**A search of crystals of space group P-43m for a given minimum direct gap**

This experiment searches 8 crystals of space group P-43m for a minimum direct gap of 1.5 eV, allowing 0.1 eV either way. Each candidate is calculated separately with PBE+D3, using SIESTA. The following values of volume per atom come from earlier calculations on the candidates.

```
candidate  volume per atom (Å³)
Zn4TeSe3                 24.043
In3BP4                   21.913
ZnCd3S4                  23.388
AlIn3P4                  24.789
Mg4TeSe3                 28.071
Cd4TeSe3                 29.735
GaIn3P4                  24.910
H4BrN                    10.449
```

The choice of candidates is guided by a trend seen in earlier results for crystals of space group P-43m: where the volume per atom is larger, the minimum direct gap is mostly smaller.

The first candidate is Zn4TeSe3, with a minimum direct gap of 1.3 eV.

Since the value is too low, the next crystal should have a smaller volume per atom. The choice is ZnCd3S4, at 23.388 Å³, and it yields 1.5 eV.

The deviation is within the tolerance. The crystal sought has therefore been found after two runs.